This search looks for a crystal among 10 crystals of space group Amm2 whose effective hole mass comes to 0.831 mₑ, to within 0.030 mₑ. Each is calculated in turn with r2SCAN in VASP 6.6.1.

Minimum direct gap of the candidates, from earlier calculations:

| candidate | minimum direct gap (eV) |
|---|---|
| GaIn3P4 | 0.970 |
| HfTiAl4O10 | 3.740 |
| HfPbO3 | 3.329 |
| PbZrO3 | 3.360 |
| Al4As3P | 1.761 |
| Na4SeS | 2.188 |
| MgCd3Se4 | 1.446 |
| SrCa2Ti3O9 | 2.720 |
| Zr2SnPb3O9 | 3.375 |
| AlIn3Sb2P2 | 0.392 |

Among crystals of space group Amm2, earlier results link a larger minimum direct gap to a larger effective hole mass in most cases. The search uses this to pick the next candidate.

First candidate: Na4SeS. Effective hole mass: 0.563 mₑ. Result too low. Next candidate HfPbO3, minimum direct gap 3.329 eV, larger than before. Result 0.590 mₑ. The result is below target, so HfTiAl4O10, with a larger minimum direct gap of 3.740 eV, is next. It gives 1.071 mₑ. From a linear estimate, the target lies at a minimum direct gap of about 3.535 eV. Zr2SnPb3O9 has 3.375 eV and yields 0.829 mₑ. The result is close enough to 0.831 mₑ, so this crystal is the one. Search finished.